# The share of Ti replaced by Hf at which TiC (rock salt) reaches a given mean nearest-neighbour distance

For TiC (rock salt), the mean nearest-neighbour distance should be 2.273 Å, within 0.008 Å. Which share of Ti replaced by Hf gives this? PET-OMAD-S calculations in UPET are used to find out. Runs are possible only at 0, 25, 50, 75 and 100 %.

First run: 25 %. Result: 2.196 Å. This is too low. One run does not show which way to go. So a second run is made at 0 %. It gives 2.147 Å. Draw a straight line through the last two results. It meets the target near 64 %. So the next run is at 75 %, which gives 2.273 Å. This is within the tolerance of the target value. We stop here after three runs.

The table below lists all runs in the order in which they were made.

```
share replaced (%)	mean nearest-neighbour distance (Å)
25	2.196
0	2.147
75	2.273
```